Goal: the biaxial strain in the (10-10) plane at which the density of ZnSnO3 (R-3) reaches 6.66 g/cm³, within 0.01 g/cm³. Calculations with PBEsol in VASP 6.6.1 answer this. Runs are possible only at -0.5, 0, +0.5 and +1 %.

Run 1 at -0.5 % gives 6.77 g/cm³. So far the result is too high, and stretching a crystal usually lowers its density. The search therefore moves to +0.5 %, giving 6.69 g/cm³. The last two runs, joined by a straight line, point to about +0.88 %. The nearest setting available is +1 %, which gives 6.66 g/cm³. This is within tolerance of the target, so the search ends.